The aim is to find the biaxial strain in the (0001) plane at which the strain normal to the plane of MgZnO2 (R-3m) reaches 1.725 %, to within 0.200 %. This is determined from calculations with CHGNet 0.3.0 in the chgnet package. Runs can be carried out at -2, -1, +1 and +2 %, and nowhere in between.

A first run at +2 % yields -1.634 %.

At this stage the result is too low. It is known that a crystal that is stretched in a plane usually gets thinner across it, so the search moved to -1 %, which gave 0.814 %.

A straight line through the last two runs reaches the target at about -2.1 %. The nearest available setting is -2 %, which gives 1.613 %.

This meets the target within the tolerance, so the search is complete after three runs.

Each calculation mentioned above appears in the following table, ordered as it was run.

```
strain (%)  normal strain (%)
2                      -1.634
-1                      0.814
-2                      1.613
```